For MgCd2S3 (P6_3mc), the pressure is varied until the minimum direct gap reaches 1.94 eV within 0.01 eV. Each run is a TPSS calculation in Quantum ESPRESSO. All structures were first relaxed with r2SCAN, and these relaxed structures were used here. The data set covers 0, 1.5, 3, 4.5 and 6 GPa and no intermediate settings.

Starting at 0 GPa gives a value of 1.84 eV.

A first run at the edge of the range gave a value that was too low. Because settings remain on one side only, 1.5 GPa is tried next. It gives 1.89 eV.

Following a straight line through the last two points, the target should be reached near 3.0 GPa. At 3 GPa, the closest available setting, the result is 1.94 eV.

This is within the tolerance, so the search ends here.